Which of 8 crystals of space group Cm reaches a volume per atom of 24.517 Å³, within 0.700 Å³, is settled by calculation. With r2SCAN in VASP, the candidates are treated one at a time.

The following table lists the known mean atomic mass of every candidate.

| candidate | mean atomic mass (u) |
|---|---|
| YScInN3 | 48 |
| Si2Ge2SnC | 55 |
| Cd5HgTe3Se3 | 115 |
| GaInSbAs | 95 |
| AlIn2AsN2 | 60 |
| Nb3VN5 | 44 |
| SiGe4Sn5 | 91 |
| Zr2Hf2CN3 | 74 |

For crystals of space group Cm, previous results indicate that the mean atomic mass and the volume per atom tend to rise together, those with a higher mean atomic mass mostly having a larger volume per atom. We use this to pick candidates.

1. The search starts with GaInSbAs. Its volume per atom is 28.745 Å³.
2. This is too high, so the next candidate should have a lower mean atomic mass: Zr2Hf2CN3, with a mean atomic mass of 74 u. It gives 12.029 Å³.
3. The two latest results, taken on a straight line, point to a mean atomic mass of roughly 90 u. We choose SiGe4Sn5, whose mean atomic mass of 91 u is the nearest remaining, and obtain 28.259 Å³.

Taken as a whole, the search leads to a plain conclusion. According to both the results and the rule that steered the search, a crystal meeting the target of 24.517 Å³ would need a mean atomic mass between 74 u and 91 u. None of the remaining candidates has a mean atomic mass in that range, so no further run followed the three runs already made. Of the crystals computed, SiGe4Sn5 came closest, with 28.259 Å³.